The task: find, among 8 elemental crystals, a crystal whose minimum direct gap equals 2.595 eV to within 0.200 eV. rSCAN calculations in GPAW 26.7.0 handle one candidate at a time. From earlier calculations we already know the volume per atom of every candidate. The table collects these values.

```
candidate  structure  volume per atom (Å³)
Si          P6_3/mmc                 20.13
Ge          P6_3/mmc                 22.84
C               Ia-3                  5.54
Ge           diamond                 22.90
Si           diamond                 20.13
C            diamond                  5.60
Te            P3_121                 36.06
C           P6_3/mmc                  5.61
```

To choose candidates, we use a trend from earlier results: among elemental crystals, a larger volume per atom mostly comes with a smaller minimum direct gap.

A first calculation for Ge (diamond) yields 0.331 eV. Since the value is too low, we choose C (P6_3/mmc), with a smaller volume per atom of 5.61 Å³, and obtain 5.222 eV. We need a larger volume per atom and take Si (diamond), with 20.13 Å³. It returns 2.731 eV. With this the target 2.595 eV is reached, and this crystal is our answer. The search uses three runs.